### Dependence of the volume per atom of ZrHfO4 (Cmmm) on biaxial strain in the (001) plane

This section determines the biaxial strain in the (001) plane for which the volume per atom of ZrHfO4 (Cmmm) is 13.03 Å³ within 0.01 Å³. All runs use PBE in CP2K. Runs are available at 0, +0.5, +1 and +1.5 % and at no intermediate or further settings.

The first calculation is done at 0 % and gives 12.85 Å³. It is known that stretching a crystal usually gives it more volume. With the current value too low, this points to +1 % as the next setting. The run gave 13.03 Å³. The result is within the tolerance, which ends the search. In total, two runs were needed.